For WMoC2 (Pmm2), the density should reach 11.92 g/cm³, give or take 0.01 g/cm³. The setting varied is the strain along [010] under uniaxial stress, and each run uses SevenNet-0 in SevenNet. Runs are available only at the following settings: -1.6, -0.8, 0, +0.8 and +1.6 %.

Starting at 0 %, the calculation gives 11.96 g/cm³.
Going to +1.6 % is the natural next step, because the value is too high and stretching a crystal usually lowers its density. The run at +1.6 % gives 11.89 g/cm³.
Drawing a straight line through the last two results puts the target near +0.91 %. The closest setting on offer is +0.8 %, and it gives 11.92 g/cm³.
This is close enough to 11.92 g/cm³, so no further runs are needed.